**Setting the lattice parameter c of AlN (wurtzite) through the share of Al replaced by In**

Which share of Al replaced by In brings the lattice parameter c of AlN (wurtzite) to 5.598 Å? We accept anything within 0.040 Å. To find out, we run PET-MAD-S 1.6 in UPET 0.3.1. There are runs at 0, 25, 50, 75 and 100 %. Those are the only settings we can use.

At 50 %, the first run gives 5.447 Å.

That is too low. One run does not tell us which way to go, so we try 0 %. It gives 4.983 Å.

From a straight line through the last two runs, the target sits at roughly 66 %. Running at 75 %, the closest option, gives 5.600 Å.

That result falls inside the tolerance. The search ends here, with three runs in total.